**Search of films that contain barium by band gap**

Goal: a band gap of 1.396 eV, within 0.090 eV. Candidates: 9 films that contain barium. Method: r2SCAN+D3(BJ) in the unnamed code, one candidate per run. Earlier calculations provide the mean nearest-neighbour distance. The table shows it for each candidate.

| candidate | crystal structure | film | mean nearest-neighbour distance (Å) |
|---|---|---|---|
| BaCu2As2(100) | I4/mmm | 10.5 Å | 2.5589 |
| BaMo3Te3(0001) | P6_3/m | 11.4 Å | 2.8090 |
| BaBiClO2(100) | Cmcm | 8.7 Å | 2.4205 |
| BaTiS4(001) | C2/c | 13.9 Å | 2.3154 |
| BaSe2(010) | C2/c | 12.0 Å | 2.6857 |
| BaAgBi(11-20) | P6_3/mmc | 9.8 Å | 3.0133 |
| Ba2HfSe4(100) | I4/mmm | 12.8 Å | 2.7711 |
| BaCdPF(100) | P4/nmm | 13.1 Å | 2.5933 |
| Ba3MoO6(010) | C2/m | 6.0 Å | 2.1088 |

For films that contain barium, those with a larger mean nearest-neighbour distance mostly have a smaller band gap. This guides the choice. We begin with BaBiClO2(100) and get 2.134 eV. Above the target. The next candidate, BaCdPF(100), has a larger mean nearest-neighbour distance of 2.5933 Å. It gives 1.393 eV. So this is the crystal we wanted. It meets 1.396 eV.